### Finding the isotropic strain that gives GaN (wurtzite) a wanted band gap

For GaN (wurtzite), the band gap is to be brought to 1.90 eV, within 0.03 eV, by choosing the isotropic strain. Calculations with LDA in the unnamed plane-wave code at different settings settle the question. Here the available settings are 0, +0.6, +1.2 and +3 %, and results exist for no others.

At 0 %, the first run gives a value of 2.13 eV. We started at one end of the available settings, and the value there is too high. Only the settings on the opposite side can help, so the next run uses +0.6 % and yields 2.01 eV.

A linear estimate based on the last two runs gives about +1.15 %. The nearest possible setting, +1.2 %, yields 1.89 eV. The search is finished after three runs, since 1.89 eV at +1.2 % meets the target of 1.90 eV.